**Dependence of the band gap of Cs2TlBiBr6 (Fm-3m) on biaxial strain in the (001) plane**

The task is to locate the biaxial strain in the (001) plane for which the band gap of Cs2TlBiBr6 (Fm-3m) equals 1.86 eV, with a tolerance of 0.01 eV. All runs use revPBE+D3(BJ) in VASP 6.6.1. The geometries come from an earlier relaxation with PBE. Because the runs were restricted to -0.75, 0, +0.75 and +1.5 %, intermediate settings are not considered here.

Starting at -0.75 %, the calculation returns 1.72 eV.

Because the opening run at the extreme end of the range already produced a value below the target, the search could move in one direction only. At +0.75 % the result was 1.86 eV.

This lies within the tolerance, and the search ends.